Our task is to find, among 10 crystals of three elements, a crystal whose elastic constant C33 equals 257 GPa within 10 GPa. Calculations with LDA in VASP are carried out for one candidate at a time. The table below lists the mean nearest-neighbour distance of the candidates, as obtained in earlier calculations.

| candidate | structure | mean nearest-neighbour distance (Å) |
|---|---|---|
| Zn2CdSe3 | P3m1 | 2.443 |
| Al6NiRu | P-6m2 | 2.454 |
| Ga2InN3 | P3m1 | 1.966 |
| Rb2PdC2 | P-3m1 | 2.121 |
| Cd3Te2Se | I-4m2 | 2.704 |
| HfSiO4 | I-4m2 | 1.818 |
| Mg3Te2Se | P3m1 | 2.652 |
| Zn3Te2Se | P3m1 | 2.507 |
| Mg5SeS4 | I4/mmm | 2.553 |
| Ca2PI | R-3m | 2.912 |

Among crystals of three elements, a larger mean nearest-neighbour distance has mostly gone together with a lower elastic constant C33 in earlier results. We use this tendency to choose among the candidates.

1. For HfSiO4, the first candidate, the elastic constant C33 is found to be 344 GPa.
2. The value lies above the target, which points to a crystal with a larger mean nearest-neighbour distance. For Rb2PdC2, with 2.121 Å, the result is 279 GPa.
3. This is too high, so a crystal with a larger mean nearest-neighbour distance is taken next: Zn2CdSe3, with a mean nearest-neighbour distance of 2.443 Å. It gives 119 GPa.

Let us summarize the search. Following its rule and the results gathered, one expects the desired crystal to have a mean nearest-neighbour distance no lower than 2.121 Å and no higher than 2.443 Å. Inspection of the remaining candidates shows that none has a mean nearest-neighbour distance in this interval, so the search yields no crystal. For comparison, Rb2PdC2 gave the closest value, 279 GPa, over the three runs carried out.